Out of 12 films with (001) faces, which has an ionisation energy of 4.798 eV, within 0.100 eV? I computed candidates one after another with HSE06@PBE in GPAW. All structures had been relaxed with r2SCAN before these runs. Previous calculations provide the band gap for each candidate, listed below.

```
candidate,crystal structure,film,band gap (eV)
Sb2O3(001),Pccn,5.4 Å,1.4
InI(001),Cmcm,7.0 Å,2.5
ZnSb(001),Pbca,12.1 Å,0.7
InCl(001),Cmcm,6.8 Å,2.7
SnS2(001),Fd-3m,10.5 Å,1.8
Pb3TeSe2(001),Immm,19.8 Å,0.6
Na3SbS4(001),I-43m,7.1 Å,3.3
CsGaS2(001),C2/c,11.0 Å,3.8
KNaTe(001),Pnma,18.5 Å,2.6
NbAlO4(001),C2/m,18.5 Å,5.3
RuSe2(001),Pa-3,6.0 Å,1.3
Li4PH(001),I4_1/a,12.1 Å,2.1
```

Earlier results for films with (001) faces show that a larger band gap mostly goes with a higher ionisation energy, which guides the choice here. Starting with InCl(001): 5.655 eV. Above the target. A smaller band gap is tried with SnS2(001) (1.8 eV), which gives 6.607 eV. The result of SnS2(001) moved away from the target, so the band gap is only part of the picture. Since the value is too high, the next candidate is Pb3TeSe2(001), whose band gap is smaller (0.6 eV). Result: 4.656 eV. Linear estimate: the target sits at a band gap near 0.7 eV. Of the remaining candidates, ZnSb(001) (0.7 eV) is closest, giving 4.822 eV. ZnSb(001) does it, with 4.822 eV against the target of 4.798 eV. Total: four runs.